## A screen of crystals of space group Pm-3m that contain fluorine by band gap

Our aim was to find a candidate among 11 crystals of space group Pm-3m that contain fluorine with a band gap within 0.10 eV of 6.55 eV. The calculations were done one crystal at a time in GPAW with HSE06@PBE. The structures we used were relaxed beforehand with a different method, PBE. For every candidate the mean atomic mass is already known, and we list it here.

| candidate | mean atomic mass (u) |
|---|---|
| Li4Cl3F | 19 |
| Li4ClF3 | 15 |
| Na3LiF4 | 19 |
| RbNa3F4 | 29 |
| Ca3CdF8 | 32 |
| Zn3CdF8 | 38 |
| Mg3CdF8 | 28 |
| Ba3CaF8 | 50 |
| NaLi3F4 | 15 |
| Ba3CdF8 | 56 |
| Sr3CdF8 | 44 |

For crystals of space group Pm-3m that contain fluorine, a higher mean atomic mass usually goes along with a smaller band gap, based on earlier results. This helped us choose the next candidate. First we calculated NaLi3F4: 9.79 eV. This is higher than we want, so we went to Sr3CdF8, whose mean atomic mass of 44 u is higher. We get 6.83 eV. From a straight line through the last two results, the target lies at a mean atomic mass of about 47 u. The nearest candidate left is Ba3CaF8, with 50 u, giving 7.99 eV. Against our rule of thumb, Ba3CaF8 ends up further from the target. This shows that the mean atomic mass is not the only thing that counts, so we continued the search. With the result too high, the next pick was Ba3CdF8, whose mean atomic mass was higher at 56 u. It gave 6.59 eV. This crystal fits the target of 6.55 eV, and the search ends after four runs.